For Pt6Si2Ge (P-6), we look for the strain along [0001] under uniaxial stress that brings the mean nearest-neighbour distance to 2.461 Å, within 0.001 Å. Each run uses PBEsol in VASP. The runs are limited to -2, -1, 0, +1 and +2 %, and nothing in between.

Running first at 0 %, we get 2.457 Å. That lands below the target. To see which way to go, we run a second time at +2 % and get 2.447 Å. We take a linear estimate through the last two runs: about -0.8 %. The nearest available setting, -1 %, gives 2.461 Å. That is within the tolerance, so we stop here after three runs.